Which of the crystals that contain barium reaches the target entropy at 298 K

Using PET-OMAD-S in UPET, we calculate the entropy at 298 K of 11 crystals that contain barium one by one until one reaches 49.95 J/(K·mol of atoms) within 1.00 J/(K·mol of atoms).

We start from the mean atomic mass, which the table gives for each candidate.

| candidate | mean atomic mass (u) |
|---|---|
| BaCd (CsCl type) | 124.87 |
| BaSr (CsCl type) | 112.48 |
| BaLiSb (P6_3/mmc) | 88.68 |
| BaFe2As2 (I4/mmm) | 79.77 |
| BaSi2 (CdI2 type) | 64.50 |
| BaCd2Sb2 (P-3m1) | 121.13 |
| BaMoO4 (I4_1/a) | 49.55 |
| BaCd2P2 (P-3m1) | 84.82 |
| BaCd2As2 (P-3m1) | 102.40 |
| BaCaS2 (P4/mmm) | 60.38 |
| BaH2 (fluorite) | 46.45 |

Among crystals that contain barium, a higher mean atomic mass mostly goes with a higher entropy at 298 K, according to earlier results. The search uses this to pick the next candidate.

Our first calculation, on BaMoO4, returns 25.59 J/(K·mol of atoms).

Since the value lies below the target, we choose a higher mean atomic mass and calculate BaCd2As2 (102.40 u), which gives 43.74 J/(K·mol of atoms).

From a linear estimate, the target lies at a mean atomic mass of about 120.48 u. Among the candidates left, BaCd2Sb2 is closest with 121.13 u, giving 49.68 J/(K·mol of atoms).

That matches the target of 49.95 J/(K·mol of atoms), and the search stops after three runs.